Finding the strain along [001] under uniaxial stress at which SbNO (I2_12_12_1) reaches a wanted effective hole mass

We look for the strain along [001] under uniaxial stress at which SbNO (I2_12_12_1) has an effective hole mass of 4.8 mₑ (to within 0.1 mₑ), using HLE17 in VASP. Before the calculations, the structures were relaxed using HSE06. Runs can be performed at -4.5, -3, -1.5 and 0 %, but not at any intermediate setting.

Starting at 0 %, we obtain 5.0 mₑ. Starting from an extreme setting, the first result came out too high. This leaves the settings on one side only, and the next run, with -1.5 %, yields 4.8 mₑ. This matches the target of 4.8 mₑ within the tolerance, so the search ends.